In this example we wanted to know at which strain along [11-20] under uniaxial stress the volume per atom of Sr3P2O8 (R-3m) reached 12.743 Å³, within 0.009 Å³. We answered this with PBEsol calculations in Quantum ESPRESSO 7.5. We could only run calculations at -1, 0, +1 and +2 %, so we limited the search to these settings.

We started at 0 % and got 12.627 Å³. At this point the value was too low. We knew that stretching a crystal usually gives it more volume, so we chose +1 % as the next setting, on the side that this pointed to. It gave 12.684 Å³.

A straight line through the last two runs reached the target at about +2.0 %. The nearest setting available was +2 %, which gave 12.747 Å³. The value lay within the tolerance, and the search was complete after three runs.